Search over biaxial strain in the (001) plane for a set density in TaCrN2 (P4/mmm)

Target: a density of 10.92 g/cm³ for TaCrN2 (P4/mmm), within 0.04 g/cm³. The setting varied is biaxial strain in the (001) plane, and each run uses PBEsol in VASP 6.6.1. Calculations are restricted to 0, +1.5, +3 and +4.5 %, with no values in between.

The first run, at 0 %, gives 11.19 g/cm³.

So far the value is too high. It is known that stretching a crystal usually lowers its density. Accordingly, +1.5 % is tried next and gives 10.92 g/cm³.

This is within the tolerance, so the search ends.